Screening crystals of space group P-62m that contain fluorine for a target band gap on the k-point mesh

The question is which of 8 crystals of space group P-62m that contain fluorine has a band gap on the k-point mesh of 3.5 eV, within 0.1 eV. The band gap on the k-point mesh is calculated one candidate at a time with PBE+U in VASP 6.6.1. Zero stands for any gap under 0.1 eV.

Earlier calculations give the formation energy for every candidate. The following table lists them.

```
candidate     formation energy (eV/atom)
Ba4Fe3F14                         -3.509
Sr4Fe3F14                         -3.501
Sr2Ca2Co3F14                      -3.379
Ba2Sr2Ni3F14                      -3.402
Ba4Mn3F14                         -3.671
Sr4Mn3F14                         -3.664
Ba2Sr2Co3F14                      -3.399
CsCrF4                            -3.113
```

For crystals of space group P-62m that contain fluorine, earlier results link the formation energy and the band gap on the k-point mesh. Where the formation energy is higher, the band gap on the k-point mesh is mostly smaller. This guides the selection.

Candidate one is Ba2Sr2Co3F14. Its calculated band gap on the k-point mesh is 2.9 eV. The result falls short of the target. So we choose Ba4Fe3F14, whose formation energy is lower at -3.509 eV/atom. Its result is 3.7 eV. A straight line through the last two results puts the target at a formation energy of about -3.482 eV/atom. Of the crystals left, Sr4Fe3F14 comes nearest with -3.501 eV/atom, and it gives 3.5 eV. This matches the target of 3.5 eV within the tolerance. It is the crystal that was sought.